Which biaxial strain in the (11-20) plane brings the mean nearest-neighbour distance of Mg2Zn3CdSe6 (P3m1) to 2.474 Å, within 0.001 Å, was established by successive PBEsol calculations with GPAW 26.7.0. Only the settings -1, -0.5, 0, +0.5 and +1 % can be examined, as the runs are restricted to these values.

The search begins at 0 %, where the value is 2.485 Å.

Because stretching a crystal usually moves its atoms apart, a result that is too high points to the side of the range where -0.5 % lies, and the run at that setting gave 2.479 Å.

Drawing a straight line through the last two points suggests a setting of about -0.92 %. The calculation at -1 %, the nearest possible value, gives 2.474 Å.

That result falls within the tolerance, which brought the search to an end.